Which of 12 crystals that contain oxygen has a maximum zone-centre phonon frequency without LO shift of 660.3 cm⁻¹, within 10.0 cm⁻¹? We calculate the maximum zone-centre phonon frequency without LO shift for one candidate at a time, with SevenNet-0 in SevenNet 0.13.0.

The table below shows the bulk modulus for each candidate, taken from earlier calculations.

| candidate | bulk modulus (GPa) |
|---|---|
| SrCaHf2O6 (Amm2) | 126.9 |
| TiFe2BiO6 (R3) | 111.6 |
| LaLuAl2O6 (P-3m1) | 160.6 |
| Zn2GaNO2 (Cmc2_1) | 139.5 |
| GaBiO4 (P3_121) | 19.6 |
| WMoO6 (P4/mmm) | 215.5 |
| RbLiTa2O6 (Pmm2) | 135.6 |
| Sr2MnO3 (Immm) | 76.0 |
| YMn2O4 (C2/c) | 110.3 |
| YTiAl2O6 (P-3m1) | 179.3 |
| Y4ZnP4O (P-43m) | 88.3 |
| KSrTi2O6 (P4/mmm) | 160.5 |

The choice follows a trend from earlier results for crystals that contain oxygen: a higher bulk modulus mostly comes with a higher maximum zone-centre phonon frequency without LO shift.

KSrTi2O6 goes first. It gives 700.0 cm⁻¹.

This is too high. So we pick a crystal with a lower bulk modulus: Zn2GaNO2, with 139.5 GPa. It gives 654.5 cm⁻¹.

So this crystal is the one we want. The search ends.